### Value of the strain along [001] under uniaxial stress for a chosen volume per atom in Ba2TiSnO6 (P4/mmm)

The volume per atom of Ba2TiSnO6 (P4/mmm) should reach 13.517 Å³, within 0.008 Å³. The strain along [001] under uniaxial stress needed for this is found from rigid-ion Morse calculations in LAMMPS. Calculations are available only at the following settings: -1, 0, +1 and +2 %.

Starting at 0 %, the value comes out as 13.415 Å³. Because stretching a crystal usually gives it more volume and the value so far is too low, +2 % is the setting to try next. It gives 13.522 Å³. This is within the tolerance, which ends the search after two runs.